The question is at which biaxial strain in the (010) plane the volume per atom of NiCu8Ag6Pt (Pm) reaches 13.347 Å³, within 0.040 Å³. It is answered by calculations with PET-OMAD-S in UPET. At settings other than -2.4, -1.2, 0, +1.2 and +2.4 %, no runs could be done.

The calculation at 0 % serves as a starting point and gives 13.634 Å³.

The current result is too high, and stretching a crystal usually gives it more volume. This fixes the side on which the next setting is chosen. At −2.4 % the calculation gives 13.327 Å³.

This lies within the tolerance, and the search ends after two runs.